The question was at which biaxial strain in its plane the mean nearest-neighbour distance of NbSe2 (single layer) reached 2.6237 Å, within 0.0008 Å. It was answered with PBE calculations in VASP 6.6.1. Runs were available for 0, +0.5, +1 and +2 %, and only for these.

The first run, at 0 %, gave 2.6153 Å.

The value so far was too low. Because stretching a crystal usually moves its atoms apart, the next run used +1 %, which gave 2.6236 Å.

The result lay within the tolerance of the target, so no further runs were made.